## Finding the share of Sn replaced by Ge that gives SnO (P4/nmm) a chosen lattice parameter a

The question: at which share of Sn replaced by Ge does the lattice parameter a of SnO (P4/nmm) reach 3.608 Å, within 0.010 Å? Calculations with r2SCAN+rVV10 in the unnamed plane-wave code answer it. Runs are available only at 0, 25, 50, 75 and 100 %.

We begin at 50 %. The result is 3.672 Å.

We are above the target. To learn the direction, a second run is needed. At 25 % it gives 3.730 Å.

A linear estimate from the last two runs points to about 78 %. The closest setting we can use is 75 %. The result there is 3.607 Å.

This falls within the tolerance. No further runs are needed.